Tuning the biaxial strain in the (10-10) plane to reach a chosen strain normal to the plane in GaBSbP (P3m1)

Which biaxial strain in the (10-10) plane brings the strain normal to the plane of GaBSbP (P3m1) to 0.6 %? We accept anything within 0.1 %. To find out, we run LDA in Quantum ESPRESSO 7.5. Nothing between the listed points is computed. The available settings are -1.6, -0.8, +0.8 and +1.6 %.

First try: -0.8 %. That gives 0.3 %.

Right now we are too low. From physics, a crystal that is stretched in a plane usually gets thinner across it. So the next run should use -1.6 %. That run gives 0.6 %.

That is close enough to the target. The search took two runs.